**Screening crystals that contain nitrogen for static permittivity**

Which of 9 crystals that contain nitrogen has a static permittivity of 6, within 1? Candidates are calculated one after another with PBE+D3(BJ) in VASP 6.6.1. Earlier calculations give the minimum direct gap of each candidate, as listed below.

```
candidate  structure  minimum direct gap (eV)
AlBPN            R3m                    1.715
LiH2N            I-4                    3.773
ZrBrN           Pmmn                    1.810
LiH2N        P-42_1m                    3.959
AlN         wurtzite                    4.239
Zr2BrN2Cl       Pmm2                    1.826
NaAsNF           R3m                    2.133
NbAlBr2N2         Pm                    1.955
ZrNCl           R-3m                    2.140
```

Within crystals that contain nitrogen, earlier results link a larger minimum direct gap to a lower static permittivity in most cases, which guides the choice of candidates. A first calculation, for ZrBrN, yields 17. Too high a value calls for a larger minimum direct gap. The candidate LiH2N (P-42_1m), with 3.959 eV, is calculated next and gives 6. That value meets the target of 6, so this crystal is the one looked for.